Which of the crystals that contain aluminium has the wanted band gap

Which of 13 crystals that contain aluminium has a band gap of 4.00 eV, within 0.20 eV? To find out, the band gap is calculated with LDA in Quantum ESPRESSO for one candidate at a time. The crystal structures used here had been relaxed beforehand with PBE.

The table below gives the mean atomic mass of each candidate, which is known beforehand.

| candidate | structure | mean atomic mass (u) |
|---|---|---|
| Nb3Al4C6 | R-3m | 35.29 |
| AlInAs2 | P-4m2 | 72.91 |
| AlGaO3 | R-3c | 28.94 |
| AlTlH4 | I4/mcm | 39.23 |
| YSc2Al3N6 | C2/m | 28.65 |
| ScAl3O6 | P-3m1 | 22.19 |
| Al2CoCu | P4/mmm | 44.11 |
| AlSb | zinc blende | 74.37 |
| AlGaIn6N8 | Pm | 56.11 |
| Al2Co2Pt | I4/mmm | 73.38 |
| Al9Ir2 | P2_1/c | 57.03 |
| ZnAl2O4 | spinel | 26.19 |
| Al2GaInN4 | I-4 | 36.82 |

We know from earlier results that, within crystals that contain aluminium, a higher mean atomic mass usually comes with a smaller band gap, and we let this guide the choice.

Our first calculation is for ZnAl2O4, and the result is 3.78 eV. This is too low, so the next candidate should have a lower mean atomic mass. We take ScAl3O6, with a mean atomic mass of 22.19 u, and obtain 3.97 eV. The result agrees with the target within the tolerance, so the search ends with this crystal.